# Finding the biaxial strain in the (111) plane that gives BaTiO3 (cubic perovskite) a chosen volume per atom

What biaxial strain in the (111) plane brings the volume per atom of BaTiO3 (cubic perovskite) to 12.88 Å³? We accept anything within 0.04 Å³ and find it with MACE-MPA-0+D3(BJ) calculations in MACE. The settings we can run are -2, -1, 0, +1 and +2 %, and those are the only ones available to us.

A first run at +1 % gives 13.05 Å³. The result is too high. It helps to recall that stretching a crystal usually gives it more volume. Following that, we try −1 %, which gives 12.68 Å³. A straight line through the two most recent points crosses the target at about +0.1 %. Running at the nearest setting, 0 %, gives 12.86 Å³. This is close enough to 12.88 Å³, and we can stop after three runs.